The aim was to find, among 9 crystals of space group P2 that contain oxygen, one whose band gap is 4.016 eV to within 0.080 eV, calculating candidates one after another with r2SCAN in GPAW.

For each candidate the volume per atom is already known from earlier calculations:

\begin{tabular}{lr}
\hline
candidate & volume per atom (Å³) \\
\hline
HfGe2SnO8 & 10.6 \\
Hf2TiGeO8 & 12.5 \\
Ge3SnO8 & 9.8 \\
MgCdW2O8 & 11.8 \\
LaYTaNbO8 & 13.0 \\
ZrSiGeO6 & 18.2 \\
HfSiGeO6 & 18.1 \\
Hf3SnO8 & 12.2 \\
TiSiGeO6 & 16.7 \\
\hline
\end{tabular}

Earlier results for crystals of space group P2 that contain oxygen show that those with a larger volume per atom mostly have a larger band gap, which guides the choice among these candidates.

We started with HfGe2SnO8, which gives 3.055 eV.

The value is below the target, and the next candidate therefore has a larger volume per atom. For LaYTaNbO8, with 13.0 Å³, the result is 4.070 eV.

The result falls within the tolerance, so this is the crystal the search was looking for.